# Finding the pressure that gives Ge3PbTe4 (R3m) the wanted extinction coefficient at 589 nm

This memo records a search for the pressure at which Ge3PbTe4 (R3m) reaches an extinction coefficient at 589 nm of 1.62, give or take 0.02. All runs use r2SCAN (shifted to the PBEsol0 gap) in VASP. For this check, calculations are possible at 0, 1, 2 and 3 GPa only, and I cannot add intermediate settings.

The first run, at 2 GPa, gives 1.39. This is below the target, but one run alone does not show the trend. The second run, at 3 GPa, gives 1.63. The result is within tolerance of the target, so no further runs are needed. Total: two runs.